At which strain along [001] under uniaxial stress does the transverse strain of Li5SbO5 (C2/m) come to 0.26 %, within 0.05 %? Calculations with PBEsol, run in VASP 6.6.1, are used to find out. Results can only be obtained for -3, -1.5, +1.5 and +3 %.

The search begins at −3 %, which gives 0.46 %. At this stage the result is too high. It is known that a crystal that is stretched in one direction usually shrinks across it, so the search moved to +1.5 %, which gave −0.22 %. A linear estimate from the last two runs puts the target at roughly −1.7 %. The closest setting available is −1.5 %, and it gives 0.23 %. This lies within the tolerance, so the search ends here.